A band gap of 3.7 eV, to within 0.2 eV, is sought among 12 crystals that contain lithium. One candidate at a time is calculated with PBE in CP2K. The crystal structures were relaxed beforehand with PBEsol.

For each candidate, the mean atomic mass is available in advance, as shown below.

| candidate | mean atomic mass (u) |
|---|---|
| CsLiTa2O6 (Fm-3m) | 59.8 |
| Ba2Li2Cd3Sn3 (Cm) | 98.2 |
| LiAuB2C2 (P-3m1) | 41.6 |
| KLiBi2O6 (R32) | 56.0 |
| Li2TaNbO6 (C2) | 38.4 |
| Li2BrCl (P3m1) | 32.3 |
| Li2BiAsO6 (R3) | 39.4 |
| Li3VO4 (Pmn2_1) | 17.0 |
| Li4CrMoO8 (Amm2) | 21.7 |
| LiAlO2 (P4_12_12) | 16.5 |
| NaLiTiMoO6 (R3) | 27.0 |
| LiMnBi2 (P4/nmm) | 120.0 |

The choice is guided by earlier results for crystals that contain lithium, in which the band gap is mostly smaller where the mean atomic mass is higher.

The first candidate is LiAlO2, and its band gap comes out as 4.7 eV. The value exceeds the target. Next, Li2BrCl is chosen for its higher mean atomic mass (32.3 u), and 5.1 eV is obtained. The result for Li2BrCl moved away from the target, contrary to the rule of thumb, so the mean atomic mass is evidently not the only factor. The search is continued. As the value lies above the target, KLiBi2O6 is selected, having a higher mean atomic mass of 56.0 u. It gives 0.3 eV. By a straight line through the last two points, the target lies near a mean atomic mass of 39.2 u. Li2BiAsO6, with 39.4 u, comes closest and gives 1.8 eV. As the value lies below the target, Li2TaNbO6 is selected, having a lower mean atomic mass of 38.4 u. It gives 3.8 eV. The search is ended here, since this crystal is the one sought. It was found after five runs.